Target: volume per atom of LaYAl2O6 (I-42m) equal to 11.06 Å³, within 0.02 Å³. The biaxial strain in the (001) plane needed is found from PET-OMat-S calculations in UPET. Only the settings 0, +0.8, +1.6 and +2.4 % are available for calculation.

A first run at +1.6 % gives 10.96 Å³.

Result so far: too low. It is known that stretching a crystal usually gives it more volume. Accordingly, +2.4 % was run next and gave 11.07 Å³.

This falls within the tolerance, so no further settings were tried.

The interpolated setting for 11.06 Å³ is about +2.327 %.